This search went through 12 crystals that contain tin to find one with a minimum direct gap of 1.4 eV, within 0.1 eV, with the minimum direct gap obtained for each candidate in turn from PBE0@PBE calculations in GPAW. The calculations started from crystal structures that had been relaxed with rev-vdW-DF2. The known mean atomic mass of each candidate is given below.

```
candidate          mean atomic mass (u)
Ge2Sn2TeSe3 (Pm)                   93.4
Ge3SnSe3S (Pm)                     75.7
BaSnO2 (P4mm)                      72.0
HfSnO3 (R-3)                       69.0
HfSnSeS3 (P3m1)                    78.7
SnBr2 (Pnma)                       92.8
ZrSnF6 (P2/c)                      40.5
Sn2AsF (Pmn2_1)                    82.8
MgSnO2 (P4mm)                      43.8
Zn5Sn3TeSe7 (Pm)                   85.2
GeSnS2 (Pmc2_1)                    63.9
Ge2Sn2TeSeS2 (Pm)                  81.7
```

Earlier results for crystals that contain tin showed that those with a higher mean atomic mass mostly had a smaller minimum direct gap, and this guided the choice of candidates.

1. First, Zn5Sn3TeSe7 was calculated, giving a minimum direct gap of 2.7 eV.
2. The result was above the target, and we moved to a higher mean atomic mass with Ge2Sn2TeSe3 (93.4 u), which gave 1.4 eV.

This was the crystal in question, found after two runs.